## Screening crystals of space group I4_1/amd that contain oxygen by density

Which of 10 crystals of space group I4_1/amd that contain oxygen had a density of 4.8 g/cm³, within 0.1 g/cm³? We calculated one candidate after another with PBE in Quantum ESPRESSO 7.5.

The known mean atomic mass of all candidates is given below.

```
candidate  mean atomic mass (u)
HfNbO4                     55.9
NaLaO2                     48.5
CaWO4                      48.0
ScPO4                      23.3
CaCu2O2                    39.8
NaLuO2                     57.5
NbO2                       41.6
ZrTiO4                     33.8
BiNO4                      47.8
V2AlO4                     27.6
```

In earlier results for crystals of space group I4_1/amd that contain oxygen, the density was mostly higher when the mean atomic mass was higher. The candidates were chosen with this in mind.

We started with NbO2, which gave 5.7 g/cm³. Too high: the next choice was ZrTiO4, whose mean atomic mass was lower at 33.8 u. The result was 4.5 g/cm³. Following a straight line through the last two points to a mean atomic mass of about 35.8 u, we chose CaCu2O2 (39.8 u). The result was 4.9 g/cm³. This was the crystal the search had been looking for, found after three runs.